The question here is which of the 10 crystals of space group P-4m2 that contain arsenic comes to a minimum optical phonon frequency of 23.86 cm⁻¹, to within 1.00 cm⁻¹. Calculations are done one candidate at a time, with PBE in VASP 6.6.1.

Each candidate's mean atomic mass, known in advance, is as follows.

```
candidate	mean atomic mass (u)
Al3BAs4	49
In2AsN	80
GaIn3Bi2As2	123
Al4Sb3As	69
In4Sb3As	112
GaInAs2	84
GaIn3As2P2	78
CdPbAs2	117
In4AsP3	78
InBAs2	69
```

The choice was guided by earlier results for crystals of space group P-4m2 that contain arsenic: where the mean atomic mass is higher, the minimum optical phonon frequency is mostly lower. The search begins with InBAs2, whose minimum optical phonon frequency comes out at 72.98 cm⁻¹. With the result too high, the next choice is GaIn3Bi2As2, which has a higher mean atomic mass (123 u). The calculation gives 24.30 cm⁻¹. The result lies within the tolerance, which makes this the crystal being looked for.